Using strain along [1-100] under uniaxial stress to adjust the volume per atom of CsTiBr3 (P6_3/mmc)

The goal is a volume per atom of 33.77 Å³ for CsTiBr3 (P6_3/mmc), with a tolerance of 0.03 Å³. We vary the strain along [1-100] under uniaxial stress and calculate each case with PBE in VASP 6.6.1. The choice is restricted. Runs are possible at 0, +1, +2 and +3 %, and not at values in between.

We start at +1 %. The result is 33.38 Å³.

Here the result is too low. Since stretching a crystal usually gives it more volume, we can tell where to look rather than guess. The next run uses +3 %, and it yields 33.76 Å³.

This is within the tolerance of the target, so the search ends after two runs.